The task is to find the biaxial strain in the (010) plane at which TiTa (Cmmm) has a volume per atom of 17.086 Å³. A deviation of 0.010 Å³ is allowed. Each run is a calculation with PET-OMAD-S, done in UPET. A calculation is possible at -1, -0.5, 0, +0.5 and +1 %, but at no other setting.

The first setting is -0.5 %. The value there is 16.927 Å³. We have a value that is too low. It is known that stretching a crystal usually gives it more volume. This points to +0.5 % as the next setting. That run gives 17.037 Å³. A straight line through the last two runs reaches the target at about +0.95 %. The nearest setting available is +1 %. It gives 17.090 Å³. This value is close enough to the target of 17.086 Å³. The search stops here.